**Tuning the strain normal to the plane of NbRh3 (Cu3Au type) by varying the biaxial strain in the (110) plane**

Which biaxial strain in the (110) plane brings the strain normal to the plane of NbRh3 (Cu3Au type) to 0.962 % within 0.200 %? PBEsol runs in CP2K 2026.2 decide it. Settings other than -3, -1.5, +1.5 and +3 % cannot be run.

Start at -3 %, giving 2.146 %. So far the value is too high. It is known that a crystal that is stretched in a plane usually gets thinner across it, so the next run uses +1.5 % and gives -0.838 %. A straight line through the last two runs reaches the target near -1.2 %. The nearest available setting is -1.5 %, which gives 0.978 %. This lies within tolerance. No further runs are needed.